The task is to find, among 8 crystals of space group Imm2 that contain antimony, one with a mean nearest-neighbour distance of 2.664 Å, within 0.020 Å. Candidates are calculated one by one with LDA in CP2K 2026.2.

Candidates and their known mean atomic mass:

| candidate | mean atomic mass (u) |
|---|---|
| Ga3Sb2As | 87.9 |
| ScPb2SbO6 | 67.7 |
| Al3SbN2 | 38.5 |
| B3Sb2As | 58.5 |
| Al3Sb2As | 66.6 |
| Al2GaIn2Sb5 | 96.2 |
| Ga5Sb3As2 | 86.4 |
| In3Sb2As | 110.5 |

In crystals of space group Imm2 that contain antimony, the mean nearest-neighbour distance is mostly larger where the mean atomic mass is higher. Earlier results show this, and we use it to choose. For Ga3Sb2As, the first candidate, the calculation gives 2.502 Å. Since the result is too low, the next candidate has a higher mean atomic mass. This is Al2GaIn2Sb5, with 96.2 u. Its result: 2.665 Å. The result is within the tolerance. The search ends with this crystal.